Question: which of 14 crystals of four elements reaches a minimum direct gap of 0.7 eV, within 0.1 eV? Candidates are taken one by one and calculated with PBE+D3(BJ) in the unnamed plane-wave code. Earlier calculations give the following values of mean nearest-neighbour distance for the candidates.

```
candidate	structure	mean nearest-neighbour distance (Å)
BiSb3Te3Se3	Pm	2.930
LiSiH3O3	Pna2_1	1.369
Sc2PBrCl2	P2/m	2.482
LuBiS2O	P4/nmm	2.450
GaInTeSe	Cm	2.596
CaMg2HgO4	R3m	2.228
Ga2In2TeSe3	P3m1	2.611
Cu2WP2Cl2	Fmm2	2.273
AlBPN	P-6m2	1.823
Bi2Sb2Te3S3	C2/m	2.831
GaInSeS	P-6m2	2.509
Sb2TeSeS	P2/m	2.797
CdPbTeSe	R3m	2.809
InB5P3N3	Amm2	1.643
```

Among crystals of four elements, a larger mean nearest-neighbour distance has mostly gone with a smaller minimum direct gap in earlier results. The search uses this to pick candidates.

We start with LiSiH3O3. Its minimum direct gap comes out as 4.9 eV. Since the value lies above the target, we take BiSb3Te3Se3, whose mean nearest-neighbour distance is larger at 2.930 Å. Its result is 0.2 eV. A straight line through the last two results puts the target at a mean nearest-neighbour distance of about 2.764 Å. Of the crystals left, Sb2TeSeS comes nearest, at 2.797 Å, and gives 0.4 eV. A linear estimate through the last two points gives a mean nearest-neighbour distance of about 2.598 Å. The remaining crystal closest to that is GaInTeSe, at 2.596 Å. It comes out at 0.3 eV. GaInTeSe does not follow the rule of thumb: its result is further from the target. Other factors besides mean nearest-neighbour distance play a part, so we go on. Since the value lies below the target, we take Sc2PBrCl2, whose mean nearest-neighbour distance is smaller at 2.482 Å. Its result is 1.5 eV. The linear estimate from the last two results is a mean nearest-neighbour distance of about 2.558 Å. The closest remaining candidate is GaInSeS (2.509 Å). It gives 0.6 eV. That is within tolerance: GaInSeS gives 0.6 eV. The search is finished after six runs.